Determination of the biaxial strain in the (110) plane at which CdTe (rock salt) attains a target Fermi velocity

The aim was to find the biaxial strain in the (110) plane for which the Fermi velocity of CdTe (rock salt) equals 5.78 ×10⁵ m/s to within 0.01 ×10⁵ m/s. To this end, LDA calculations were run with FLEUR MaX-R8.1. The crystal structures had been relaxed beforehand with r2SCAN. The accessible settings are restricted to -1.5, -0.75, 0, +0.75 and +1.5 %, and no runs are possible at any other value.

At 0 %, a value of 5.71 ×10⁵ m/s was obtained in the first run. With the value below the target and only one run available, a second point was required. At −0.75 %, 5.74 ×10⁵ m/s was obtained. The last two results, joined by a straight line, place the target at about −1.75 %. At −1.5 %, the nearest setting available, 5.78 ×10⁵ m/s was obtained. The tolerance is met, and the search is concluded with three runs in total.